## Search for the biaxial strain in the (010) plane that sets the minimum direct gap of ScNbPb2O6 (Pmm2)

For ScNbPb2O6 (Pmm2), the biaxial strain in the (010) plane is sought at which the minimum direct gap equals 2.41 eV to within 0.01 eV. Each run uses PBEsol in Quantum ESPRESSO. The available settings are limited to -3, -2, -1 and 0 %.

The search begins at -3 %, with a result of 2.44 eV.

Settings on only one side remain after the first run, at an extreme setting, returned a value that is too high. Running -1 % next gives 2.38 eV.

Drawing a straight line through the last two results gives about -2.0 % for the target. We use -2 %, the nearest available setting, and obtain 2.41 eV.

The target value 2.41 eV is reached within the tolerance, which ends the search.